The electron affinity of WMoS4 (single layer) depends on the strain along the line at right angles to a shortest lattice vector under uniaxial stress. The setting at which it reaches 4.33 eV, within 0.01 eV, is located here by calculations with vdW-DF-cx in VASP. Structural relaxation preceded these calculations and was carried out with r2SCAN. Only the settings -2, -1, 0, +1 and +2 % are accessible to calculation.

At −1 %, the starting point, the result is 4.21 eV. This is too low. Since a single run does not show in which direction to proceed, a second run is made at −2 %. It gives 4.16 eV. According to a straight line through the last two points, the target lies at about +1.4 %. Of the available settings, +1 % is nearest. It yields 4.32 eV. It agrees with the target of 4.33 eV within the tolerance, which concludes the search.